Target: a band gap of 1.494 eV ± 0.007 eV for YAlGaN3 (Imm2). Setting varied: biaxial strain in the (001) plane. Method: PBEsol in VASP 6.6.1. Runs are available only at 0, +0.8, +1.6 and +2.4 %.

The search starts at +1.6 %, where the value is 1.445 eV. This is too low, and one run does not show which way to go, so a second run is made at +0.8 %. It gives 1.491 eV. This is within the tolerance, and the search ends.